Among 9 crystals of space group I4mm, the search looks for a Young's modulus of 64.3 GPa, allowing 10.0 GPa. Each candidate is calculated separately with MACE-MPA-0 in MACE 0.3.16. From earlier calculations, the volume per atom is known for each candidate. The values are:

| candidate | volume per atom (Å³) |
|---|---|
| GdAl3Ni | 18.17 |
| ZrHfZn | 19.99 |
| BaSr3Sb2O | 32.15 |
| CoPdRuSi6 | 14.64 |
| CoNiRuSi6 | 13.82 |
| CoPtRuSi6 | 14.73 |
| FeCoNi | 11.28 |
| ZrHfTiN3 | 11.31 |
| TaNbVC3 | 10.70 |

Earlier results for crystals of space group I4mm show that those with a larger volume per atom mostly have a lower Young's modulus. This guides the choice of candidates.

For FeCoNi, the first candidate, the Young's modulus is 189.4 GPa. Since the value is above the target, the search moves to a larger volume per atom. GdAl3Ni, at 18.17 Å³, yields 125.3 GPa. Too high. A crystal with a larger volume per atom is chosen, ZrHfZn (19.99 Å³), and gives 109.7 GPa. This is too high, so the next candidate has a larger volume per atom: BaSr3Sb2O, with 32.15 Å³. It gives 61.3 GPa. This matches 64.3 GPa within the tolerance. The search ends here.